## Finding the biaxial strain in the (11-20) plane that gives LiNbO2 (P6_3/mmc) a target volume per atom

Find the biaxial strain in the (11-20) plane for which the volume per atom of LiNbO2 (P6_3/mmc) is 10.005 Å³, to within 0.010 Å³. The volume per atom comes from PET-OMat-S calculations in UPET 0.3.1. The available settings are -0.5, 0, +0.5 and +1 %. There are no runs at any other setting.

At 0 %, the result is 9.854 Å³. The value so far is too low. Since stretching a crystal usually gives it more volume, the next setting to try is +0.5 %, on the side that this points to. It gives 9.925 Å³. On a straight line through the last two results, the target sits at about +1.06 %. At +1 %, the nearest setting, we get 10.004 Å³. That is close enough to 10.005 Å³, within the tolerance, so the search ends after three runs.

For reference, the runs just described, in the order they were carried out:

| strain (%) | volume per atom (Å³) |
|---|---|
| 0 | 9.854 |
| 0.5 | 9.925 |
| 1 | 10.004 |